Target: a minimum direct gap of 1.114 eV, give or take 0.030 eV. Candidates: 11 crystals of space group Cmm2 that contain oxygen. Method: PBE in GPAW 26.7.0, one crystal per run.

From earlier calculations, the mean nearest-neighbour distance of each candidate is already known:

```
candidate,mean nearest-neighbour distance (Å)
ZrHf2TiO8,2.037
WMoO6,1.771
ZrHfSn2O8,2.092
ZrHfGe2O8,1.956
ZrHfTi2O8,1.988
Si2GeSnO8,1.834
ZrHf2Pb3O9,2.154
ZrSn2Pb3O9,2.143
Hf2GeSnO8,2.002
ZrTi2Pb3O9,2.018
ZrHfSi2O8,1.853
```

The choice is guided by earlier results for crystals of space group Cmm2 that contain oxygen, in which a larger mean nearest-neighbour distance mostly meant a larger minimum direct gap. First candidate: Si2GeSnO8. Its minimum direct gap comes out at 2.112 eV. Too high. So next a crystal with a smaller mean nearest-neighbour distance: WMoO6, whose mean nearest-neighbour distance is 1.771 Å. It gives 1.132 eV. So this is the crystal we were looking for.